Which of 8 crystals that contain scandium has a minimum direct gap of 0.918 eV, within 0.020 eV? The minimum direct gap is calculated for one candidate at a time, with r2SCAN in GPAW 26.7.0. The geometries come from an earlier relaxation with rev-vdW-DF2. The table lists the candidates with their known mean atomic mass.

```
candidate,mean atomic mass (u)
Sc2GeSb2Se7 (P-3m1),79.90
ScGe2SbTe5 (P3m1),105.55
ScGe2SbS5 (P3m1),52.48
Sc2GeSb2Te7 (P-3m1),108.27
Sc2GeSb2S7 (P-3m1),52.54
Sc2Ge2S5 (P-3m1),43.94
Sc2Ge2Se5 (P-3m1),70.00
ScGe2SbSe5 (P3m1),78.54
```

Earlier results for crystals that contain scandium suggest a rule. A higher mean atomic mass mostly comes with a smaller minimum direct gap. Candidates were chosen with this in mind. First, Sc2Ge2S5 is tried. It gives a minimum direct gap of 1.100 eV. This exceeds the target. Sc2GeSb2S7 is chosen next, since its mean atomic mass of 52.54 u is higher. The result is 0.854 eV. A straight line through the last two results puts the target at a mean atomic mass of about 50.30 u. Of the remaining candidates, ScGe2SbS5 comes nearest, with 52.48 u. It gives 0.918 eV. This crystal is therefore the one sought.